### Which of the crystals with the rock-salt structure has the minimum direct gap we want?

Which of 10 crystals with the rock-salt structure has a minimum direct gap of 7.0 eV, within 0.3 eV? Calculations with HSE06 in PySCF 2.15.1, one candidate at a time, can find out. The atoms sit where a prior relaxation with PBEsol placed them. The mean atomic mass of every candidate is already known and is listed below.

```
candidate  mean atomic mass (u)
SrSe                         83
CaSe                         60
LiI                          67
RbF                          52
GeTe                        100
RbH                          43
AlN                          20
CsCl                         84
CsH                          67
PbSe                        143
```

Guided by earlier results for crystals with the rock-salt structure, the search relies on the finding that those with a higher mean atomic mass mostly show a smaller minimum direct gap.

Starting with PbSe, the calculation gives 0.7 eV. To bring the value up, a crystal with a lower mean atomic mass is chosen: CaSe, at 60 u. It gives 4.1 eV. Below the target, then. Next in line is AlN, chosen for its lower mean atomic mass of 20 u, and it gives 7.2 eV. That matches the target of 7.0 eV, so this crystal is the one sought.